At which share of Se replaced by S does the lattice parameter c of CdSe (wurtzite) come to 7.0368 Å, within 0.0200 Å? Calculations with PET-OMAD-S in UPET 0.3.1 answer this. Runs are available only at the following settings: 0, 16.7, 50, 83.3 and 100 %.

The first run, at 16.7 %, gives 6.9745 Å.

The result falls short of the target. A second run at 50 % is needed to see which way to go, and it gives 6.8685 Å.

The result got further from the target, so the next try is at 0 %, on the other side, with a result of 7.0260 Å.

That falls within the tolerance, which completes the search in three runs.